**Target Fermi velocity for Si2GeC (R3m): search over biaxial strain in the (0001) plane**

The biaxial strain in the (0001) plane is sought at which Si2GeC (R3m) has a Fermi velocity of 7.50 ×10⁵ m/s, to within 0.09 ×10⁵ m/s. The Fermi velocity is calculated with PBE using VASP 6.6.1. Calculations are available only at the following settings: -1.6, -0.8, 0 and +0.8 %.

The first run, at 0 %, gives 6.27 ×10⁵ m/s. Too low so far. The direction cannot be inferred from a single run, so the next run is at -0.8 %, with a result of 6.87 ×10⁵ m/s. A straight line through the last two runs reaches the target at about -1.64 %. The nearest available setting is -1.6 %, which gives 7.48 ×10⁵ m/s. This is within the tolerance, and the search was stopped after three runs.